**Status of the search among crystals of space group P-43m for a wanted shear modulus**

My aim is a crystal among 9 crystals of space group P-43m with a shear modulus of 15.94 GPa, give or take 0.70 GPa. I run SevenNet-0 calculations in SevenNet for one candidate after another. Here are the known values of the volume per atom for the candidates, taken from earlier calculations.

| candidate | volume per atom (Å³) |
|---|---|
| Zn3CdS4 | 21.644 |
| NaLiZn3Te4 | 28.479 |
| Zn3CdSe4 | 25.128 |
| Zn3CdTe4 | 31.139 |
| Ti4Ni3PtGe4 | 15.932 |
| Ga4As3P | 22.922 |
| Ga4Sb3P | 27.420 |
| Zn3CdO4 | 13.479 |
| Al4AsP3 | 21.456 |

For crystals of space group P-43m, the shear modulus is mostly lower where the volume per atom is larger, according to earlier results. This guided my choice.

I started with Zn3CdS4. Its shear modulus comes out as 26.10 GPa. Above target, so the next candidate is NaLiZn3Te4, with a larger volume per atom of 28.479 Å³. It gives 12.79 GPa. A straight line through the last two results puts the target at a volume per atom of about 26.861 Å³. Of the remaining candidates, Ga4Sb3P comes nearest (27.420 Å³), and it gives 15.99 GPa. This crystal meets the target of 15.94 GPa, and I stopped the search here.